We determine the strain along [100] under uniaxial stress at which the minimum direct gap of NaLuC4 (Cm) reaches 2.82 eV within 0.01 eV, using PBEsol calculations in GPAW 26.7.0. Runs are available at -2, -1, 0, +1 and +2 % and at no intermediate values.

At 0 %, the initial calculation yields 2.88 eV. Above target after one run, the search continues at -2 %, with a result of 2.76 eV. The linear estimate from the last two runs is about -1.0 %. At -1 %, nearest to it, the result is 2.82 eV. This lies within the tolerance of the target, so the search ends after three runs.